# Screening crystals that contain tungsten for a given mean nearest-neighbour distance

The task is to find, among 13 crystals that contain tungsten, one whose mean nearest-neighbour distance is 2.16 Å to within 0.02 Å. Each candidate is calculated in turn with PBEsol in GPAW. The table below lists the mean atomic mass of each candidate, which is already known.

```
candidate  structure  mean atomic mass (u)
TaNb2WC4        Pmm2                  74.8
W3MoN4         P-6m2                  87.9
NbWO5           I4mm                  51.0
TiTaW2Mo4       R-3m                 122.5
W2Mo       CdI2 type                 154.5
TiAl2W        P4/mmm                  71.4
Ti3WC4        I4/mmm                  46.9
NbV2WGe8        Pmmm                  80.0
WSnSe4          Imma                 103.1
NbW             Cmme                 138.4
ScWSiGe       Pmc2_1                  82.4
W3MoSi8         Cmmm                  72.7
ZrWSe4        P4/mmm                  98.5
```

For crystals that contain tungsten, earlier results give a useful rule: the mean atomic mass and the mean nearest-neighbour distance mostly rise together, so a higher mean atomic mass points to a larger mean nearest-neighbour distance. We let this guide the search. Our first calculation is for W3MoSi8, with a result of 2.60 Å. That is too high, so we turn to a crystal with a lower mean atomic mass: Ti3WC4, with 46.9 u. It gives 2.14 Å. This result agrees with 2.16 Å within the tolerance, and the search ends with this crystal after two runs.